The question for Hg2TeSe (R3m) is at which thickness of a film with (11-20) faces its band gap reaches 0.377 eV, within 0.050 eV. We answer it with PBEsol calculations in GPAW. Only the settings 4.5, 6.7, 9 and 11.2 Å are available for runs.

At 9 Å, the starting point, the result is 0.629 eV. This is too high. A single run says nothing about which way the value moves, so we tried 4.5 Å as well and got 1.382 eV. That moved away from the target, so we turned around and ran 11.2 Å, which gives 0.348 eV. That meets the target of 0.377 eV within the tolerance, which ends the search after three runs.

For reference, all of these runs are collected in the following table in the order they were carried out.

```
thickness (Å)  band gap (eV)
9                      0.629
4.5                    1.382
11.2                   0.348
```